# Tuning the volume per atom of GaAlP2 (R3m) by share of Ga replaced by In

This search seeks the share of Ga replaced by In for which GaAlP2 (R3m) has a volume per atom of 20.72 Å³, with a tolerance of 0.20 Å³. Each run is a PBEsol calculation performed in VASP. Calculations are available only at the following settings: 0, 33.3, 66.7 and 100 %.

Starting at 33.3 %, one obtains 21.07 Å³. The value is too high. Since one run alone does not indicate the direction, a further calculation is performed at 0 %. It yields 20.29 Å³. The adjacent settings 0 % and 33.3 % enclose the target of 20.72 Å³ between their results, and no further setting lies between them. Neither result is within the tolerance. The closest result is that of 33.3 %, 21.07 Å³, and a straight line between the two reaches the target near 18 %.